Identifying a crystal with a specified volume per atom among crystals that contain bismuth

This section reports on a search among 16 crystals that contain bismuth for one with a volume per atom of 24.0 Å³, with a tolerance of 0.7 Å³. Each candidate is calculated in turn with PBEsol in the unnamed code. The known values of mean atomic mass for the candidates are collected in the table below.

```
candidate      structure  mean atomic mass (u)
TaNbBi2O8             P2                 68.32
CaCuBi              Pnma                104.20
Ga2In2BiP3            Cm                 83.87
Gd4BiSbC4         P4/mmm                100.78
NbBiO4               P-1                 60.98
VFeBi       half-Heusler                105.26
AlCu6Bi            P-6m2                 77.15
Al4GaBiAs4           R3m                 68.63
YSc3Pt4Bi4         P-43m                153.33
MnCdBi2           P4/nmm                146.33
K2TaBiO6           Fm-3m                 56.41
KBiS2               Imma                 78.05
BiSbSe4             Cmmm                107.77
K2ZnCdBi2          P-6m2                112.32
Gd2GaAu2Bi         P-6m2                164.52
V2Fe2BiSb          P-4m2                 90.72
```

Earlier results for crystals that contain bismuth show that those with a higher mean atomic mass mostly have a larger volume per atom, and this guides the choice of candidates. The first candidate is K2ZnCdBi2, whose volume per atom comes out as 34.8 Å³. Because the result is too high, a candidate with a lower mean atomic mass followed, namely K2TaBiO6 with 56.41 u. The calculated value is 13.5 Å³. The last two results, taken on a straight line, point to a mean atomic mass of approximately 83.97 u. This is best matched among the remaining crystals by Ga2In2BiP3, with 83.87 u. The result was 25.2 Å³. From a linear estimate through the last two points, a mean atomic mass of about 81.05 u is expected to meet the target. KBiS2, with 78.05 u, lies closest, and it gave 25.6 Å³. Contrary to the guiding tendency, KBiS2 led away from the target, which suggests that factors other than mean atomic mass play a part. Further candidates are examined below. As the value is too high, the search moved to a lower mean atomic mass, taking Al4GaBiAs4 (68.63 u). The outcome was 24.4 Å³. The result matches the target of 24.0 Å³, so this is the crystal that was looked for.